Among 15 crystals of the NiAs type, which one has a Young's modulus of 346.7 GPa, within 10.0 GPa? PET-OMat-S calculations in UPET are run for one candidate at a time. From earlier calculations, the candidates have the following values of volume per atom.

| candidate | volume per atom (Å³) |
|---|---|
| ScSe | 21.055 |
| ScTe | 25.982 |
| ZrTe | 24.052 |
| InAs | 24.117 |
| GaSb | 24.456 |
| PtSn | 20.802 |
| AlAg | 16.869 |
| MoP | 14.524 |
| CuSn | 19.406 |
| InSb | 29.611 |
| HfSe | 19.329 |
| MoN | 10.043 |
| InBi | 32.026 |
| ScS | 18.194 |
| AlRh | 14.220 |

For crystals of the NiAs type, earlier results indicate that the Young's modulus is mostly lower where the volume per atom is larger. The search uses this to decide which candidate to try.

The first candidate is ScTe. Its Young's modulus is 81.3 GPa.

Too low, so the search moves to a smaller volume per atom. AlRh has 14.220 Å³ and gives 173.8 GPa.

Below the target. A smaller volume per atom is needed, so MoN comes next, with 10.043 Å³. Its result is 352.5 GPa.

This is the one that was looked for, with the target of 346.7 GPa met.